The task: find the biaxial strain in the (11-20) plane that gives Sn (P6_3/mmc) a volume per atom of 35.016 Å³, within 0.050 Å³. We use PBEsol in GPAW. The available runs use -0.8, 0, +0.8 and +1.6 %, and nothing lies in between.

We start at 0 % and obtain 34.628 Å³.

The current result is too low. Since stretching a crystal usually gives it more volume, the next run moves to +0.8 %, which gives 34.989 Å³.

The result falls within the tolerance, which completes the search.